Screening crystals that contain sulfur for a specified mean nearest-neighbour distance

To find a crystal with a mean nearest-neighbour distance of 2.549 Å, within 0.010 Å, among 11 crystals that contain sulfur, the candidates are calculated successively with rVV10 in the unnamed plane-wave code. The following table lists the candidates together with their known mean atomic mass.

```
candidate	mean atomic mass (u)
Ti2Sn2SeS7 (P3m1)	53.05
Hf4Te7S (P3m1)	136.60
ZrS2 (CdI2 type)	51.78
VS2 (P6_3mc)	38.35
SnS2 (CdI2 type)	60.94
Hf2Sn2SeS7 (P3m1)	74.82
SnS2 (P6_3mc)	60.94
Hf4Te5S3 (Cm)	120.68
ZrSi3S8 (P-3m1)	36.00
VSnS4 (P-3m1)	49.65
HfVSe2S2 (P3m1)	75.25
```

Among crystals that contain sulfur, a higher mean atomic mass has in earlier results mostly gone together with a larger mean nearest-neighbour distance. The search draws on this tendency.

For Hf2Sn2SeS7, the first candidate, the calculation yields 2.609 Å. The result lies above the target. A candidate with a lower mean atomic mass is therefore selected, namely SnS2 (CdI2 type), at 60.94 u, and its calculation yields 2.624 Å. Against the expected tendency, SnS2 (CdI2 type) lies further from the target than before. The mean atomic mass evidently does not determine the outcome on its own, and the search proceeds. Being too high, this value points to a crystal with a lower mean atomic mass. VS2, with 38.35 u, is calculated next and gives 2.373 Å. A linear estimate from the last two results suggests a mean atomic mass of roughly 54.19 u. Among the candidates left, Ti2Sn2SeS7 (53.05 u) is nearest, and its calculation yields 2.549 Å. With this value, the crystal meets the target of 2.549 Å and the search is complete after four runs.